We look for the strain along [001] under uniaxial stress at which AlCo (CsCl type) has a density of 6.311 g/cm³, within 0.006 g/cm³, using r2SCAN calculations in the unnamed code. Calculations are available only at the following settings: -2, -1, 0, +1 and +2 %.

At 0 %, the result is 6.342 g/cm³.

The value so far is too high. Since stretching a crystal usually lowers its density, the next run moves to +2 %, which gives 6.287 g/cm³.

The linear estimate from the last two runs is about +1.1 %. We take +1 %, the nearest setting available, and obtain 6.313 g/cm³.

Here the result meets the tolerance, and the search ends.